We want to find the biaxial strain in the (0001) plane at which PtSe2 (CdI2 type) has an in-plane stress of 3.53 GPa, give or take 0.40 GPa. To find it, we run PBE+D3(BJ) calculations in VASP 6.6.1. The available settings are limited to -2, -1, +1 and +2 %.

At +1 %, the first calculation yields 1.91 GPa. Our current value is too low, and more stretching needs more tensile stress. The search therefore moves to +2 %, which gives 3.76 GPa.

This is close enough to the target, and no further runs are needed. Between the runs, the value would pass exactly 3.53 GPa at about +1.88 %, judging by interpolation.